The aim was to find, among 9 films that contain molybdenum, a crystal whose ionisation energy is 7.20 eV to within 0.10 eV. Each candidate was calculated separately using PBE in the unnamed code. For each candidate, the band gap from earlier calculations is as follows.

```
candidate       crystal structure    film  band gap (eV)
SrMoO4(001)                I4_1/a   9.1 Å            3.7
InMo3Te3(0001)             P6_3/m   9.2 Å            0.2
ReMoTe2S2(110)               Imm2  10.2 Å            0.2
Sr2NiMoO6(100)               I4/m  11.1 Å            0.2
In2MoO6(001)             P4_2/mnm   4.8 Å            0.9
Cs2TlMoF6(110)              Fm-3m   6.8 Å            1.2
MoPbO4(001)                I4_1/a  12.3 Å            2.8
MnMoO4(001)                  P2/c   5.0 Å            1.5
Ba2ZnMoO6(110)              Fm-3m   5.8 Å            2.1
```

For films that contain molybdenum, previous results indicate that the band gap and the ionisation energy tend to rise together: where the band gap is larger, the ionisation energy is mostly higher as well. This informs the order of candidates.

The first candidate is InMo3Te3(0001), with a calculated ionisation energy of 4.48 eV.

That is too low, so the next candidate should have a larger band gap: MoPbO4(001), at 2.8 eV. It gave 7.22 eV.

MoPbO4(001) meets the target with 7.22 eV, after two runs.